# Target electron affinity in films that contain gallium: candidate search

The question is which of 10 films that contain gallium reaches an electron affinity of 3.76 eV within 0.03 eV. Calculations with PBEsol in VASP address one candidate at a time.

For each candidate, the band gap is already available from earlier calculations. Values are listed below.

| candidate | crystal structure | film | band gap (eV) |
|---|---|---|---|
| Ga2AsP(010) | Cm | 5.9 Å | 0.9 |
| Ga3AlAs4(11-20) | R3m | 8.0 Å | 0.9 |
| GaIn4Sb3As2(11-20) | R3m | 8.9 Å | 0.8 |
| Ga2InAsP2(010) | Imm2 | 4.0 Å | 1.2 |
| Ga3SbAs2(100) | I-4m2 | 8.2 Å | 0.6 |
| Al2GaAs2P(100) | Imm2 | 4.0 Å | 1.8 |
| Al4Ga3In2N9(010) | – | 14 Å, In at the surface | 0.3 |
| AlGa2In3As3P3(010) | Cm | 18.3 Å | 0.8 |
| GaBSb2(11-20) | R3m | 8.0 Å | 0.3 |
| GaIn4P5(100) | Imm2 | 6.1 Å | 0.5 |

The choice relies on earlier results for films that contain gallium: where the band gap is larger, the electron affinity is mostly smaller.

The search begins with GaIn4Sb3As2(11-20), which gives 3.91 eV.

Too high. Next is Ga3AlAs4(11-20), with the larger band gap of 0.9 eV, giving 4.14 eV.

The result for Ga3AlAs4(11-20) moved away from the target, against the rule of thumb. Band gap is not all that counts. The search continues. A candidate with a larger band gap should bring the value down. The next one is Ga2InAsP2(010), whose band gap is 1.2 eV, and it gives 3.77 eV.

This crystal is the one sought. Search complete.